**Biaxial strain in the (100) plane and the in-plane stress of HfTa3C4 (C2/m)**

For HfTa3C4 (C2/m), which biaxial strain in the (100) plane gives an in-plane stress of -14.0 GPa, within 1.0 GPa? Each run is an r2SCAN calculation in VASP. Only the following settings are available: -2, -1, +1 and +2 %.

The first run is at +2 %. It gives 12.1 GPa. Because more stretching needs more tensile stress and the current value is too high, the next setting to try is -1 %. This yields -6.7 GPa. A straight line through the last two runs reaches the target at about -2.2 %. The nearest available setting is -2 %. It gives -13.9 GPa. The target was -14.0 GPa. This result is within the tolerance, so the search ends.